Notes on biaxial strain in the (001) plane and the target density of ScInN2 (P4/mmm)

The density of ScInN2 (P4/mmm) should come to 6.721 g/cm³ (tolerance 0.010 g/cm³). The biaxial strain in the (001) plane is varied, and each setting is calculated with PBEsol in Quantum ESPRESSO 7.5. Calculations are limited to -3, -2, -1 and 0 %.

The first setting tried is 0 %, which gives 6.564 g/cm³.

Current value too low. As stretching a crystal usually lowers its density, -2 % is the setting to try now. It gives 6.719 g/cm³.

That is within the tolerance of the target, so the search stops here.